The task is to find the share of O replaced by F at which the lattice parameter c of MgZn2CdO4 (Pm) reaches 6.759 Å, within 0.004 Å. SevenNet-l3i5 calculations in SevenNet provide the answer. The setup permits calculations at 0, 6.25, 12.5 and 25 % and at no other settings.

Starting at 12.5 %, the result is 6.783 Å. With the value too high and only one run done, we test 0 % to find the direction. It returns 6.752 Å. Since the results at 0 % and 12.5 % bracket the target, we try 6.25 %, which lies in between, and get 6.761 Å. This lies within the tolerance around the target of 6.759 Å, so the search stops after three runs. An interpolation between runs puts the exact value of 6.759 Å near 4.86 %.

The table below gives the full sequence of runs, in the order in which we made them.

| share replaced (%) | c (Å) |
|---|---|
| 12.5 | 6.783 |
| 0 | 6.752 |
| 6.25 | 6.761 |